Searching tellurium-doped crystals for a target substitution energy

Which of these 10 tellurium-doped crystals has a substitution energy of 1.72 eV, within 0.05 eV? I calculate the substitution energy one candidate at a time, with rev-vdW-DF2 in VASP. Each candidate's distance to the site's neighbours, taken from earlier calculations, is shown below.

```
candidate  crystal structure                      defect  mean distance to neighbours (Å)
PtSe2              CdI2 type  Te-doped, cell of 27 atoms                             2.79
SbSI                    Pnma  Te-doped, cell of 24 atoms                             3.02
Pd2Se3S                 P2_1  Te-doped, cell of 24 atoms                             2.60
Ga3InSe4                P3m1  Te-doped, cell of 32 atoms                             2.66
InSe                P6_3/mmc  Te-doped, cell of 32 atoms                             3.03
TaMo3Se8               P-6m2  Te-doped, cell of 36 atoms                             2.72
Sn2SeS3                 P3m1  Te-doped, cell of 36 atoms                             2.90
W3MoSe4S4               Pmm2  Te-doped, cell of 24 atoms                             2.71
SnS2               CdI2 type  Te-doped, cell of 27 atoms                             2.88
HfS2               CdI2 type  Te-doped, cell of 27 atoms                             2.86
```

Among tellurium-doped crystals, a larger distance to the site's neighbours has mostly gone with a higher substitution energy in earlier results. This guides my choice.

First candidate: Te-doped PtSe2. Result: 1.48 eV. That is below the target. Next is Te-doped HfS2, with a larger distance to the site's neighbours of 2.86 Å. Result: 1.56 eV. The last two results, joined by a straight line, point to a distance to the site's neighbours of about 3.00 Å. I pick Te-doped SbSI, at 3.02 Å, and get 1.75 eV. Te-doped SbSI meets the target with 1.75 eV.